Calculations with r2SCAN in GPAW are used to search 11 crystals of space group I-4m2. The target is a mean nearest-neighbour distance of 1.68 Å, with a tolerance of 0.03 Å. One candidate is calculated at a time. For every candidate, the mean atomic mass is already known. The table lists it.

```
candidate   mean atomic mass (u)
Lu2H2C                      72.8
Al3Sb2As                    66.6
Ga2BSbAs2                   70.3
ZrNiRuSi2                   61.4
Al2AgAsSe2                  65.8
AlIn2SbAs2                  88.0
In2AgAsSe2                  95.1
TaWO4                       71.5
NbAlSi2O8                   25.3
CsLiAu2Cl6                  74.6
Ga2AgAsSe2                  80.0
```

We draw on earlier results for crystals of space group I-4m2. In these, a higher mean atomic mass usually comes with a larger mean nearest-neighbour distance. The search is guided accordingly. We begin with TaWO4. The result is 1.99 Å. This is too high. The next candidate should have a lower mean atomic mass. We take ZrNiRuSi2, with a mean atomic mass of 61.4 u. It gives 2.44 Å. The rule of thumb fails for ZrNiRuSi2. Its result lies further from the target. So the mean atomic mass is only a partial guide, and the search continues. Since the value exceeds the target, NbAlSi2O8 was taken next because of its lower mean atomic mass of 25.3 u. The result is 1.68 Å. This crystal meets the requirement, and the search ends.